Among 11 crystals with the Heusler structure, I wanted one with a Debye temperature of 305 K, to within 10 K. The Debye temperature was calculated with MACE-MPA-0 in MACE for one candidate at a time. From earlier calculations I have the mean nearest-neighbour distance for every candidate:

```
candidate,mean nearest-neighbour distance (Å)
TiNbRu2,2.71
FeRu2Sn,2.70
AlFeCo2,2.48
LiAl2Co,2.53
TiRu2Sn,2.71
Ta2CoW,2.73
PrMgCd2,3.19
Ta2CoMo,2.72
MnRu2Sn,2.71
Al2RhRu,2.60
Li2LaCd,3.12
```

The choice follows a trend seen earlier among crystals with the Heusler structure, where a larger mean nearest-neighbour distance mostly goes with a lower Debye temperature.

I started with FeRu2Sn, which gives 375 K. Too high. I moved to Ta2CoW, whose mean nearest-neighbour distance is larger at 2.73 Å, and got 308 K. That matches the target of 305 K within the tolerance, so this crystal is the one, found after two runs.